The task is to find the biaxial strain in the (001) plane that puts the strain normal to the plane of Au2PbP2 (Cmcm) at 0.413 %, with a tolerance of 0.090 %. We calculate with PET-OMAD-S, using UPET. The available settings are -1.5, -0.75, +0.75 and +1.5 %. There are no runs at any other setting.

Starting point: +1.5 %, which gives -0.882 %.

We know that a crystal that is stretched in a plane usually gets thinner across it. With the current value too low, that points to -0.75 %, and the run there gives 0.421 %.

That meets the target of 0.413 % within the tolerance, which ends the search.

For exactly 0.413 %, interpolation between runs gives about -0.736 %.